Screening of films with (001) faces that contain tellurium for band gap

Among 14 films with (001) faces that contain tellurium, a crystal is sought whose band gap equals 0.82 eV, within 0.08 eV. Each candidate is calculated in turn with PBE in GPAW.

Each candidate's mean nearest-neighbour distance, from earlier calculations, appears in the table below.

```
candidate      crystal structure                     film  mean nearest-neighbour distance (Å)
Te(001)                    Pm-3m                    6.4 Å                                3.156
Ge5Te2O8(001)                  –   9 Å, Te at the surface                                1.930
MgTe(001)                      –  12 Å, Te at the surface                                2.878
SrTe2(001)                  Pa-3                   11.9 Å                                2.958
BaSrTe2(001)                   –  13 Å, Ba at the surface                                3.352
SrTe(001)                      –  13 Å, Sr at the surface                                3.320
PtBiTe(001)                P2_13                   10.1 Å                                2.729
SrCaTe2(001)                   –  13 Å, Ca at the surface                                3.221
ZrTe(001)                   Pnma                   10.6 Å                                2.871
PbTe(001)              rock salt                   16.4 Å                                3.154
Si5Te2O8(001)                  –   9 Å, Te at the surface                                1.728
KNaTe(001)                  Pnma                   18.8 Å                                3.227
ReTeS(001)                 F-43m                    5.1 Å                                2.465
Ti5Te4(001)                 I4/m                    7.4 Å                                2.732
```

Guided by earlier results for films with (001) faces that contain tellurium, in which a larger mean nearest-neighbour distance mostly came with a larger band gap, the search picks its candidates accordingly.

The search starts with SrTe(001), whose band gap is found to be 1.92 eV. This is too high, so a crystal with a smaller mean nearest-neighbour distance comes next: Ti5Te4(001), whose mean nearest-neighbour distance is 2.732 Å. It gives 0.00 eV. From a straight line through the two latest points, a mean nearest-neighbour distance of about 2.983 Å is expected to meet the target. Next comes SrTe2(001), whose mean nearest-neighbour distance of 2.958 Å is the closest available, with a result of 1.46 eV. According to a linear estimate from the last two results, the target corresponds to a mean nearest-neighbour distance of about 2.859 Å. The nearest remaining candidate is ZrTe(001), at 2.871 Å, which yields 0.00 eV. Because the last result is too low, MgTe(001) is chosen next for its larger mean nearest-neighbour distance, 2.878 Å. It yields 0.77 eV. With this value inside the tolerance, the search is complete after five runs.